### Search for the strain along [001] under uniaxial stress that gives TiGe2O6 (C2) a target effective electron mass

At which strain along [001] under uniaxial stress does TiGe2O6 (C2) have an effective electron mass of 1.44 mₑ? A deviation of up to 0.01 mₑ is accepted. The search uses optB88-vdW calculations run in SIESTA. Structures were not relaxed in this step. They had been relaxed beforehand with PBEsol. The set of accessible settings is limited to -3, -1.5, 0, +1.5 and +3 %.

A first run at +1.5 % gives 1.40 mₑ. The result lies below the target. The direction of change is not yet known. A second run follows at 0 %. It gives 1.35 mₑ. By a straight line through the last two points, the target lies near +2.7 %. +3 % is the nearest setting available. It yields 1.44 mₑ. The condition is fulfilled. No further runs are needed.